The aim of this series is to determine at which pressure the change in volume per atom of Zn3GeO4 (Cm) reaches -4.14 %, within 0.30 %. Calculations with PBEsol in VASP are used to answer this. The available settings are limited to 2, 4, 6 and 8 GPa, and calculations at intermediate values are not possible.

The initial run was made at 8 GPa and produced -7.57 %. The starting setting was the most extreme one available. Its value fell short of the target. Settings on the far side do not exist, so the search moved the other way. With 4 GPa, the value is -4.26 %. The search is therefore complete, having required two runs in total.